## Band gap among crystals that contain rubidium

For 11 crystals that contain rubidium, the band gap is calculated successively with G0W0@PBEsol in VASP until one is found with a value of 5.8 eV, within 0.1 eV. The atomic positions and cell shapes were taken from earlier relaxations carried out with PBEsol. The candidates and their known values of the mean atomic mass are presented in the following table.

| candidate | structure | mean atomic mass (u) |
|---|---|---|
| RbAuSe | Cmcm | 120.5 |
| CsRbO | half-Heusler | 78.1 |
| Rb2Te | antifluorite | 99.5 |
| Rb2InAgF6 | Fm-3m | 50.8 |
| RbAlO2 | Fd-3m | 36.1 |
| Rb2AlAuF6 | Fm-3m | 50.9 |
| Rb2Se | antifluorite | 83.3 |
| RbKTiCl6 | F-43m | 42.8 |
| CsRbClF | P4/mmm | 68.2 |
| CsRbPdCl6 | F-43m | 59.7 |
| Rb2SnBr6 | Fm-3m | 85.5 |

In crystals that contain rubidium, a higher mean atomic mass has usually been associated with a smaller band gap. This observation, limited to crystals that contain rubidium, guides the order in which candidates are examined. The first candidate is Rb2AlAuF6, and its band gap comes out at 4.4 eV. Because this value is below the target, the next calculation concerns RbAlO2, whose mean atomic mass is lower, at 36.1 u. It returns 5.8 eV. This crystal thus satisfies the condition of the search, which ends here.